Volume per atom of Mn2Fe3Ni3Pt4 (Amm2) as a function of strain along [001] under uniaxial stress

For Mn2Fe3Ni3Pt4 (Amm2), the strain along [001] under uniaxial stress is sought at which the volume per atom equals 13.439 Å³ to within 0.010 Å³. Each run uses PBE in VASP 6.6.1. The available settings are limited to -3, -1.5, 0, +1.5 and +3 %.

The search begins at +3 %, with a result of 13.497 Å³. So far the value is too high. The next setting, 0 %, is chosen on the side indicated by the fact that stretching a crystal usually gives it more volume, and it gives 13.362 Å³. A straight line through the two latest runs meets the target at roughly +1.7 %. The next run is therefore at +1.5 %, the nearest available setting, giving 13.433 Å³. The target value 13.439 Å³ is reached within the tolerance, which ends the search.